Among 9 films with (010) faces, which has an ionisation energy of 5.96 eV? We accept a deviation of 0.08 eV. The ionisation energy comes from LDA calculations in VASP, one candidate at a time. From earlier calculations, the candidates have these band gaps:

| candidate | crystal structure | film | band gap (eV) |
|---|---|---|---|
| Ta2O5(010) | Cmmm | 19.4 Å | 0.86 |
| SnSiO4(010) | Cmmm | 12.8 Å | 1.63 |
| ZrO2(010) | P2_1/c | 5.2 Å | 2.19 |
| YTaO4(010) | P2/c | 10.7 Å | 4.16 |
| Si2N2O(010) | Cmc2_1 | 5.5 Å | 2.60 |
| ZrTiO4(010) | Pc | 9.8 Å | 3.58 |
| Li3Zn2SbO6(010) | C2/m | 13.4 Å | 2.50 |
| V2O5(010) | Pmmn | 5.8 Å | 1.02 |
| ZnCdHgS3(010) | Imm2 | 5.9 Å | 1.32 |

Among films with (010) faces, those with a larger band gap mostly have a higher ionisation energy, according to earlier results. The search follows this.

1. The first calculation, for V2O5(010), gives an ionisation energy of 6.57 eV.
2. That is too high. So we take a crystal with a smaller band gap: Ta2O5(010), at 0.86 eV. It gives 5.91 eV.

So this crystal is the one. The search took two runs.